We look for the pressure at which BAs (zinc blende) has a band gap of 1.122 eV, within 0.005 eV. The runs use PBE in VASP 6.6.1. The calculations are restricted to the settings 0, 4, 8, 12 and 16 GPa.

First run: 0 GPa, result 1.201 eV. The first run, made at the end of the available range, gave too high a value. This leaves the settings on one side only. Of these, 4 GPa is next, and it yields 1.172 eV. Fitting a straight line to the last two runs gives roughly 10.9 GPa. The closest setting is 12 GPa, where the value is 1.120 eV. The tolerance is met, so no further run is needed.